Calculations with PBE in VASP 6.6.1 were used to determine the pressure at which the mean nearest-neighbour distance of PbTiO3 (I4/mcm) reaches 2.1001 Å, within 0.0030 Å. No settings other than 0, 4, 8, 12 and 16 GPa were considered in the calculations.

At 0 GPa, the first run yields 2.1324 Å. The next run used 4 GPa, which gave 2.1157 Å. This setting was chosen on the side indicated by physics, since pressure usually brings the atoms closer together and the preceding value was too high. The last two runs, joined by a straight line, place the target at about 7.7 GPa. At 8 GPa, the nearest setting available, 2.1006 Å is obtained. The deviation from the target is within the tolerance. The search was therefore closed.